# Searching among crystals of four elements for a wanted formation energy

The question here was which of the 11 crystals of four elements reaches a formation energy of −1.94 eV/atom to within 0.10 eV/atom. I used r2SCAN in VASP and calculated the candidates one after the other. From earlier calculations, I already knew the mean nearest-neighbour distance of each candidate. These values are listed here:

\begin{tabular}{lrr}
\hline
candidate & structure & mean nearest-neighbour distance (Å) \\
\hline
Al8CoNi4Rh & P2/m & 2.4220 \\
Zr2SnPb3O9 & Cmmm & 2.1835 \\
Zn3Hg2TeS4 & R3m & 2.4183 \\
ScFeBi2O6 & R-3 & 2.1191 \\
MgSc4ZnO8 & F-43m & 2.0506 \\
Cd2Hg3Se2S3 & R3m & 2.5862 \\
AlPbAsSe & P4/mmm & 2.8575 \\
TiNbSiGe & Cmm2 & 2.5717 \\
WMoSi2Ge2 & Cmmm & 2.6211 \\
Sr3ZrHf2O9 & P4/mmm & 2.2257 \\
HfW2SnO10 & Pm & 1.8921 \\
\hline
\end{tabular}

Since earlier results for crystals of four elements show that a larger mean nearest-neighbour distance mostly means a higher formation energy, I used the mean nearest-neighbour distance to decide where to look next.

The first candidate I calculated was Zn3Hg2TeS4, and its formation energy came out as −0.56 eV/atom.

To bring the result down, I went to ScFeBi2O6, which has a smaller mean nearest-neighbour distance (2.1191 Å). Its result was −1.97 eV/atom.

This crystal is the one I was looking for, so the search ended there.